Which of 10 crystals of three elements has a volume per atom of 21.170 Å³, to within 0.700 Å³? Each candidate is calculated in turn with PET-OMAD-S in UPET. The candidates are listed below with their mean atomic mass, which is already known.

| candidate | structure | mean atomic mass (u) |
|---|---|---|
| Ga4Sb3As | P3m1 | 89.89 |
| Cs4HgP2 | R-3m | 113.45 |
| Hf4CN3 | Pm-3m | 96.00 |
| TiNb2Al9 | C2/m | 39.71 |
| YNbO4 | Cmmm | 40.97 |
| Mg2TeS | R3m | 52.07 |
| LiInSe2 | P4/mmm | 69.93 |
| YZnPt | I4mm | 116.46 |
| TiMo2B6 | R-3m | 33.85 |
| MgMoN2 | P3m1 | 37.07 |

Earlier results for crystals of three elements show that those with a higher mean atomic mass mostly have a larger volume per atom, which guides the choice of candidate.

The first candidate is Ga4Sb3As, with a volume per atom of 27.032 Å³.

Since this lies above the target, the next candidate is LiInSe2, with a lower mean atomic mass of 69.93 u. It gives 21.004 Å³.

This is the crystal being sought, so the search ends here.